# Screening crystals of four elements for a target effective hole mass

Task: find which of 13 crystals of four elements has an effective hole mass of 1.94 mₑ, within 0.10 mₑ. The effective hole mass is calculated for one candidate at a time, with PBE in VASP. The candidates and their minimum direct gap, as found in earlier calculations, are as follows.

```
candidate             minimum direct gap (eV)
GePb4Te2Se3 (Cm)                         0.48
CsScHf2O6 (Amm2)                         3.68
NbGaSn2O6 (P4/mmm)                       0.93
Zn2Al2CdO6 (R3m)                         0.73
Sr2P2CCl2 (C2/m)                         1.72
Mg2ZnCdO4 (P4mm)                         1.73
Be3Cd3Se5S (P3m1)                        0.94
Ge5Te2SeS2 (I4mm)                        0.54
Ga2B3As2N3 (Cm)                          0.91
Mg2Zn2GeO5 (R3m)                         1.14
Cu2BiSbS4 (P2_1/m)                       0.78
K2La2Sn3O10 (I4/mmm)                     1.53
KInH2O2 (Amm2)                           1.37
```

Earlier results on crystals of four elements are used here. In that group, the effective hole mass is mostly larger where the minimum direct gap is larger.

We start with Mg2ZnCdO4. Result: 0.75 mₑ.

The result is below target. We move to a larger minimum direct gap and pick CsScHf2O6 (3.68 eV). Result: 1.91 mₑ.

This crystal fits the target 1.94 mₑ. The search ends here, after two runs.